The task: among 12 crystals of space group Amm2, find one with a maximum zone-centre phonon frequency without LO shift of 397.88 cm⁻¹, within 30.00 cm⁻¹. Each candidate is calculated in turn with PET-MAD-S 1.6 in UPET.

The mean nearest-neighbour distance of every candidate is known from earlier calculations. Here they are.

```
candidate   mean nearest-neighbour distance (Å)
IrMoO5                                     1.88
PtWMo2                                     2.70
VMoSi3Ge                                   2.58
BeCd2                                      2.57
MgHgH3F                                    1.93
Pd2Pt4Si3                                  2.44
AlB3P2N2                                   1.77
NaScBi2Sb2                                 3.12
ZrNbSi4                                    2.54
ZrTi2WSi8                                  2.50
Al5GaN6                                    1.90
TiVSi4                                     2.46
```

We can use a trend here. Earlier results for crystals of space group Amm2 show that the maximum zone-centre phonon frequency without LO shift is mostly lower where the mean nearest-neighbour distance is larger. This points to the next candidate.

Candidate one is NaScBi2Sb2. Its calculated maximum zone-centre phonon frequency without LO shift is 165.02 cm⁻¹.

The value is below the target. Next is PtWMo2, with a smaller mean nearest-neighbour distance of 2.70 Å. It gives 214.94 cm⁻¹.

Below target, so the search turns to a smaller mean nearest-neighbour distance. TiVSi4 has 2.46 Å and gives 475.33 cm⁻¹.

Next comes a linear estimate: a mean nearest-neighbour distance of about 2.53 Å. That points to ZrNbSi4, whose mean nearest-neighbour distance is 2.54 Å. It gives 445.99 cm⁻¹.

Above target, so the search turns to a larger mean nearest-neighbour distance. VMoSi3Ge has 2.58 Å and gives 378.35 cm⁻¹.

That is close enough to 397.88 cm⁻¹. The search ends after five runs.